The question addressed is which biaxial strain in the (110) plane brings the volume per atom of AlSb (zinc blende) to 29.5 Å³, within 0.1 Å³. Answers are obtained from PBE calculations carried out in Quantum ESPRESSO 7.5. Calculations are available only at the following settings: -1.5, 0, +1.5 and +3 %.

The first run, at 0 %, gives 30.1 Å³. The result up to this point is too high. Given that stretching a crystal usually gives it more volume, the setting -1.5 % is examined next. It gives 29.5 Å³. This value satisfies the tolerance, and the search therefore ends.